Among 11 crystals of three elements, I am looking for one with a density of 10.2 g/cm³, within 0.3 g/cm³. I calculate the density one candidate at a time with PBE in VASP.

The mean atomic mass of each candidate is already known and is listed below.

| candidate | structure | mean atomic mass (u) |
|---|---|---|
| La3MnBr3 | Pm-3m | 102 |
| Ta6Si2B | P-62m | 128 |
| Ga4As3N | Cmmm | 65 |
| Hf2SnC | P6_3/mmc | 122 |
| Al3As2N | I-4m2 | 41 |
| Ga4SbAs3 | R3m | 78 |
| In3Ni8Bi | P-6m2 | 85 |
| ZnAlAu | half-Heusler | 96 |
| SiGe4Sn3 | Cm | 84 |
| CuAg3O2 | R-3m | 70 |
| Cu3Ag3Bi2 | Pmm2 | 117 |

I used a trend from earlier results for crystals of three elements. Those with a higher mean atomic mass mostly also have a higher density.

1. The first calculation, for Ta6Si2B, gives 13.7 g/cm³.
2. Above target, so the next candidate is La3MnBr3, with a lower mean atomic mass of 102 u. It gives 5.2 g/cm³.
3. From a linear estimate over the last two runs, the mean atomic mass should be about 117 u. The closest remaining candidate is Cu3Ag3Bi2 at 117 u, which gives 10.1 g/cm³.

With this result, I have found the crystal I was looking for, after three runs.